**Progress on screening films that contain titanium by ionisation energy**

The aim here is to find, among 11 films that contain titanium, one with an ionisation energy of 4.134 eV to within 0.100 eV. Each candidate gets its own PBEsol calculation in VASP 6.6.1, one after the other. The table below collects the mean nearest-neighbour distance of each candidate, taken from earlier calculations.

```
candidate	crystal structure	film	mean nearest-neighbour distance (Å)
Cs2TiBr2Cl4(110)	Imm2	18.0 Å	2.655
HfTiO4(100)	C2	9.7 Å	1.883
SrCaTi2O6(100)	I-42m	10.8 Å	1.977
TiSnS4(110)	Imma	10.0 Å	2.374
TiRuTe(110)	half-Heusler	10.7 Å	2.530
MgTiNi2Bi2(11-20)	R3m	8.6 Å	2.505
Zr3Ti2O10(100)	–	9 Å, Ti at the surface	1.970
TiGeO4(100)	I-4m2	7.4 Å	1.827
TiSiC2(11-20)	P3m1	4.9 Å	1.868
TiZnO3(0001)	R-3	9.2 Å	1.888
La2MgTiO6(010)	P2_1/c	8.4 Å	2.017
```

Earlier results for films that contain titanium show that those with a larger mean nearest-neighbour distance mostly have a lower ionisation energy. We use this to guide the choice. Starting with TiSiC2(11-20), we get an ionisation energy of 4.301 eV. To bring the value down to the target, we chose a crystal with a larger mean nearest-neighbour distance, namely TiZnO3(0001) at 1.888 Å. The result is 6.470 eV. The result for TiZnO3(0001) moved away from the target, against the rule of thumb, so the mean nearest-neighbour distance is not all that matters. We carry on with the search. To bring the value down to the target, we chose a crystal with a larger mean nearest-neighbour distance, namely TiRuTe(110) at 2.530 Å. The result is 4.097 eV. So this is the crystal we were looking for, and the search ends after three runs.